Determination of the pressure that sets the mean nearest-neighbour distance of AlGa3As2P2 (Cm)

Target: a mean nearest-neighbour distance of 2.410 Å for AlGa3As2P2 (Cm), within 0.002 Å. Parameter: pressure. Method: GFN1-xTB in tblite. Only the settings 0, 1, 2 and 3 GPa can be run.

The search starts at 0 GPa, with a result of 2.427 Å. So far the value is too high. It is known that pressure usually brings the atoms closer together. The next setting is therefore 1 GPa, which gives 2.415 Å. The result moved toward the target without reaching it, so the setting is taken further to 2 GPa, giving 2.403 Å. The search ends without a match. Between the adjacent settings 1 GPa and 2 GPa the result crosses the target of 2.410 Å, yet both results lie outside the tolerance. Best result: 2.415 Å, at 1 GPa. Estimated setting for 2.410 Å by linear interpolation: about 1.4 GPa.